For ZrHfO4 (P-4m2), we look for the biaxial strain in the (001) plane at which the minimum direct gap equals 5.955 eV within 0.030 eV. Each run uses G0W0@PBE in ABINIT. The crystal structures used here come from an earlier relaxation with PBE. Our calculations admit no settings other than -1, 0, +1 and +2 %.

The first run, at -1 %, gives 6.026 eV. An extreme setting starts the search, and its result exceeds the target. This leaves candidates on one side only. Among them, +1 % comes next and gives 5.763 eV.

Drawing a straight line through the last two results, we expect the target at about -0.5 %. The nearest setting we can use is 0 %, which yields 5.943 eV. The value falls within the tolerance, which concludes the search.